Here the strain along [0001] under uniaxial stress serves as the setting to be tuned. The goal is a density of 7.31 g/cm³ for HfSiC2 (R3m), within 0.01 g/cm³, as calculated with r2SCAN in GPAW. Each calculation must use one of the settings -2, -1, 0, +1 and +2 %. Settings outside this list are not available.

A first calculation is made at +1 %. It yields 7.23 g/cm³. It is known that stretching a crystal usually lowers its density. With the current value too low, this fixes the side on which the next setting lies. The run at -1 % gave 7.31 g/cm³. The target was 7.31 g/cm³, and this result lies within the tolerance. The search therefore ends.